Among 14 crystals of space group P4/mmm, we search for one whose maximum instantaneous d-shell moment equals 1.84 μB to within 0.10 μB. Each candidate is calculated in turn with PBEsol+DMFT in w2dynamics. The geometries were taken from an earlier relaxation with r2SCAN. DMFT describes the paramagnet at 600 K. Earlier calculations provide the maximum lasting d-shell moment for all of the candidates, summarised in the table that follows.

<table>
<tr><th>candidate</th><th>max. lasting moment of a d shell (μB)</th></tr>
<tr><td>Mn3GaCo4</td><td>3.35</td></tr>
<tr><td>VWC2</td><td>0.22</td></tr>
<tr><td>VCu3</td><td>0.48</td></tr>
<tr><td>TiCrN2</td><td>2.47</td></tr>
<tr><td>LuGa5Co</td><td>0.07</td></tr>
<tr><td>Ni5GeAs</td><td>0.06</td></tr>
<tr><td>MgNbPt2</td><td>0.10</td></tr>
<tr><td>GaNi5P</td><td>0.04</td></tr>
<tr><td>TiNbAl6</td><td>0.19</td></tr>
<tr><td>SrYFe2O5</td><td>4.11</td></tr>
<tr><td>SrNi3O4</td><td>1.83</td></tr>
<tr><td>RuPb2</td><td>0.23</td></tr>
<tr><td>Ca2Ni2O5</td><td>0.51</td></tr>
<tr><td>HfZnPd6</td><td>0.04</td></tr>
</table>

Earlier results give a useful pointer here: among crystals of space group P4/mmm, those with a larger maximum lasting d-shell moment tend, in most cases, to have a larger maximum instantaneous d-shell moment as well.

The search starts with RuPb2, whose maximum instantaneous d-shell moment is found to be 1.50 μB.

Since the value is too low, we move to a crystal with a larger maximum lasting d-shell moment, namely Ca2Ni2O5 at 0.51 μB. Its result is 1.34 μB.

For Ca2Ni2O5, the value moved the wrong way despite its maximum lasting d-shell moment, which shows that other factors play a part. The search goes on. As the value is too low, the next candidate should have a larger maximum lasting d-shell moment. For SrNi3O4, with 1.83 μB, the calculation gives 1.90 μB.

The search thus ends with this crystal, which matches the target of 1.84 μB within the tolerance. In total it took three runs.